Using VASP 6.6.1 with PBEsol, I determine at which strain along [1-100] under uniaxial stress the minimum optical phonon frequency of MgO (wurtzite) is 187.50 cm⁻¹, to within 0.70 cm⁻¹. I can run the calculations only at the following settings: -2.4, -1.6, -0.8 and 0 %.

I begin with a run at 0 % and obtain 191.90 cm⁻¹. Because the starting setting was already at the edge of the range and its result was too high, the search can only move in one direction. I take -0.8 % and obtain 187.18 cm⁻¹. That meets the target of 187.50 cm⁻¹ within the tolerance, and the search ends after two runs.